Finding the strain along [11-20] under uniaxial stress that gives TaReW2S8 (P-6m2) a wanted transverse strain

The task: find the strain along [11-20] under uniaxial stress at which TaReW2S8 (P-6m2) has a transverse strain of -0.43 %, to within 0.04 %. Each run is a PBE+D3(BJ) calculation in the unnamed code. Keep in mind that runs can be done at -2, -1, +1 and +2 % and nowhere in between.

At -2 %, the first result is 0.42 %. The current value is too high. Since a crystal that is stretched in one direction usually shrinks across it, we choose +1 %, and the result is -0.22 %.

Draw a straight line through the last two results: it hits the target near +2.0 %. The nearest setting we can use is +2 %, and it gives -0.43 %. The result is within the tolerance, so no more runs are needed. The search took three runs.